Among 10 crystals of two elements, we look for a longitudinal speed of sound of 4.12 km/s with a tolerance of 0.08 km/s. The longitudinal speed of sound of each candidate is calculated with SevenNet-l3i5+D3(BJ) in SevenNet, one at a time.

We already know the mean atomic mass of each candidate. These values are listed here.

```
candidate    structure  mean atomic mass (u)
InN        zinc blende                 64.41
ZnO           wurtzite                 40.69
HfO2            P2_1/c                 70.16
SrS          rock salt                 59.84
SrSe         rock salt                 83.30
InAs          wurtzite                 94.87
GaAs       zinc blende                 72.32
SrTe         rock salt                107.61
ZnO        zinc blende                 40.69
SrO          rock salt                 51.81
```

To decide which candidate to try, we use what is known about crystals of two elements. Earlier results show that those with a higher mean atomic mass mostly have a lower longitudinal speed of sound.

The first candidate is InAs. Its longitudinal speed of sound comes out as 3.85 km/s.

The value is short of the target, so a crystal with a lower mean atomic mass comes next. For SrSe, with 83.30 u, the result is 4.08 km/s.

No further crystals need to be checked, because this result is within the tolerance. This crystal is the one that was looked for.